Using the unnamed code with PBE, we search for the biaxial strain in the plane normal to [001] at which the pressure of MgO (rock salt) comes to 1.24 GPa within 0.40 GPa. Runs can be carried out at -3, -2.5, -2, -1.5, -1, -0.5, +0.5, +1, +2, +2.5 and +3 % but not in between or beyond these settings.

Our first run is at +2.5 % and gives −4.21 GPa. So far the value is too low. Since stretching a crystal lowers the pressure in it, the next run moves to the side that this points to, with +1 %, and gives −1.85 GPa.

A linear estimate through the two most recent results points to about −0.96 %. At −1 %, the nearest setting available, we get 2.11 GPa. From a linear estimate based on the last two runs, the target lies at about −0.56 %. Running at −0.5 %, the nearest available setting, yields 1.02 GPa. This meets the tolerance, and the search ends here, having taken four runs in total.

Here are all of the runs from this part, in the order in which they were made.

\begin{tabular}{lr}
\hline
strain (\%) & pressure (GPa) \\
\hline
2.5 & -4.21 \\
1 & -1.85 \\
-1 & 2.11 \\
-0.5 & 1.02 \\
\hline
\end{tabular}